The question addressed is at which biaxial strain in the (001) plane the density of AlGa3In4N8 (Pm) reaches 6.21 g/cm³, within 0.01 g/cm³. This is answered by PET-OMAD-S calculations in UPET. The runs are limited to -2, -1, 0, +1 and +2 %, and no other settings can be calculated.

A first run was made at 0 %, giving 6.35 g/cm³. The value obtained so far is too high. Since stretching a crystal usually lowers its density, the next run is made with +2 %, which gives 6.21 g/cm³. The value is accepted, since it falls within the tolerance of the target. The search ends after two runs.